To find the strain along [0001] under uniaxial stress at which the volume per atom of MgZnSe2 (P-6m2) is 23.29 Å³, within 0.02 Å³, I ran a series of calculations with PBEsol in VASP. The settings open to us are 0, +1, +2 and +3 %, and no other values can be run.

At 0 %, the first calculation came out at 23.17 Å³.

The value so far was too low, and since stretching a crystal usually gives it more volume, the next setting had to lie on the side that corrects this. I chose +1 %, which gave 23.30 Å³.

Since this lies within the tolerance, the search was complete after two runs.